## Finding the strain along [100] under uniaxial stress that gives PdPtSi (Amm2) a chosen density

Using PBEsol in GPAW, we look for the strain along [100] under uniaxial stress that gives PdPtSi (Amm2) a density of 12.95 g/cm³, within 0.01 g/cm³. For this question the available settings are -1.5, 0, +1.5 and +3 %, and the answer must be drawn from among them.

A first calculation at 0 % yields 12.91 g/cm³. It helps here to recall that stretching a crystal usually lowers its density. The value obtained so far is too low, so the next run uses -1.5 %, on the side this indicates, and yields 12.95 g/cm³. That is within the tolerance, and the search stops here.